Our question concerns YGa2 (P6/mmm): what pressure brings its lattice parameter a to 4.1728 Å, give or take 0.0020 Å? To find out, we run r2SCAN+SOC calculations in the unnamed code. The calculations in this exercise can only be run at the following settings: 0, 1, 2 and 4 GPa.

Our first run is at 1 GPa, and it comes out at 4.1592 Å.
Since the value is too low and pressure usually shortens the lattice parameters, there is no need to test settings on the other side. The next run, at 0 GPa, produces 4.1721 Å.
The result is within the accepted tolerance, so we can stop.